**Pressure and the minimum direct gap of Al4O5 (Cmcm): locating a target value**

The task is to find the pressure at which Al4O5 (Cmcm) has a minimum direct gap of 0.89 eV. A deviation of 0.01 eV is allowed. Each run is a calculation with PBEsol, done in the unnamed plane-wave code. Only the following settings can be computed: 0, 2.5, 5, 7.5 and 10 GPa.

Start with 0 GPa. The calculation returns 1.11 eV. Since the first run sits at the end of the range and gives a value that is too high, only one direction is open. We try 2.5 GPa. This gives 1.04 eV. A linear estimate from the last two runs gives about 7.9 GPa. The nearest available setting is 7.5 GPa. There we get 0.94 eV. By a linear estimate, the target is reached at about 10.0 GPa. We take 10 GPa, the nearest setting. The run gives 0.89 eV. This value is close enough to the target of 0.89 eV. The search stops here.